Searching crystals that contain oxygen for a given density

Among 9 crystals that contain oxygen, we look for one with a density within 0.20 g/cm³ of 5.28 g/cm³. Calculations with PBE+D3(BJ) in Quantum ESPRESSO are run for one candidate at a time. Each candidate's mean atomic mass is already available, as the table shows.

<table>
<tr><th>candidate</th><th>structure</th><th>mean atomic mass (u)</th></tr>
<tr><td>H2O</td><td>C222_1</td><td>6.0</td></tr>
<tr><td>Mg3ZnO4</td><td>Pm-3m</td><td>25.3</td></tr>
<tr><td>CO2</td><td>P6_222</td><td>14.7</td></tr>
<tr><td>As2O3</td><td>P2_1/c</td><td>39.6</td></tr>
<tr><td>BiSbBr2O2</td><td>Imma</td><td>87.1</td></tr>
<tr><td>CdGeCl2O2</td><td>Pmm2</td><td>48.0</td></tr>
<tr><td>GaAuO2</td><td>P4mm</td><td>74.7</td></tr>
<tr><td>LaBiS2O</td><td>P4/nmm</td><td>85.6</td></tr>
<tr><td>Si2CO2</td><td>I-4m2</td><td>20.0</td></tr>
</table>

The choice is guided by earlier results for crystals that contain oxygen, in which a higher mean atomic mass mostly comes with a higher density.

We begin with Si2CO2. Its density comes out as 3.10 g/cm³.

To bring the value up, we pick a crystal whose mean atomic mass is higher: CdGeCl2O2, at 48.0 u. The result is 4.56 g/cm³.

The result is below the target. We therefore turn to a crystal with a higher mean atomic mass, namely GaAuO2 (74.7 u), and obtain 9.40 g/cm³.

We can now state the result of the search. Based on what has been computed and on the rule that directed the choices, the mean atomic mass we are looking for lies between 48.0 u and 74.7 u. No untried candidate falls within these limits. The closest result remains that of CdGeCl2O2, at 4.56 g/cm³.